The question was which of 8 crystals of space group C222 has a volume per atom of 14.9 Å³, within 0.6 Å³. I calculated the volume per atom one candidate at a time with SevenNet-l3i5 in SevenNet. The mean atomic mass was already known for every candidate, as listed below.

| candidate | mean atomic mass (u) |
|---|---|
| HfSi3O8 | 33 |
| In8CdPt | 123 |
| CoCuSn8 | 107 |
| ZrTiGe2O8 | 34 |
| Hf3NbO8 | 63 |
| NiCuSn8 | 107 |
| HfSi2O6 | 37 |
| In8AuSb | 124 |

Earlier results for crystals of space group C222 show that those with a higher mean atomic mass mostly have a larger volume per atom as well, so I used that to guide the choice. First up was HfSi3O8, with a result of 10.1 Å³. Too low, so I picked HfSi2O6, whose mean atomic mass of 37 u is higher. Its result was 17.2 Å³. With the result too high, ZrTiGe2O8 came next because of its lower mean atomic mass (34 u). It gave 12.2 Å³. Unfortunately, the search ended without finding it. What the results and the search rule point to is a mean atomic mass between 34 u and 37 u, and there is no untested candidate left in that range. The closest value was that of HfSi2O6, at 17.2 Å³.